# Finding the strain along [100] under uniaxial stress that gives Si3Ge5 (Pmm2) the wanted transverse strain

Calculations with MACE 0.3.16 at the MACE-MPA-0 level are employed to determine the strain along [100] under uniaxial stress at which the transverse strain of Si3Ge5 (Pmm2) equals −0.349 % within 0.040 %. Because runs can be performed only at -1.5, -0.75, +0.75 and +1.5 %, the discussion that follows is confined to these settings.

A calculation at −1.5 % provides the starting value of 0.379 %. The result so far was too high, and since a crystal that is stretched in one direction usually shrinks across it, the next run used +0.75 %, which gave −0.188 %. Drawing a straight line through the last two points suggests roughly +1.39 %, so the run is made at the nearest setting, +1.5 %, which yields −0.373 %. This value is within the tolerance of the target, so no further runs were needed, and the search was complete after three runs.